## The biaxial strain in the (100) plane at which WMoSiC (Pmm2) reaches a target Fermi velocity

This section describes how I searched for the biaxial strain in the (100) plane at which the Fermi velocity of WMoSiC (Pmm2) equals 3.785 ×10⁵ m/s within 0.010 ×10⁵ m/s, with calculations at the PBE level in GPAW 26.7.0. Only -0.5, 0, +0.5 and +1 % can be used as settings.

A first run at 0 % results in 3.756 ×10⁵ m/s.

This is below the target, and a single run does not show which way to go, so I made a second run at -0.5 %. It gives 3.813 ×10⁵ m/s. I could not find a setting within the tolerance. The target of 3.785 ×10⁵ m/s falls between the results for the adjacent settings -0.5 % and 0 %. The nearest result is that of -0.5 %, 3.813 ×10⁵ m/s. Linear interpolation between the two gives an estimate of about -0.25 % for the target.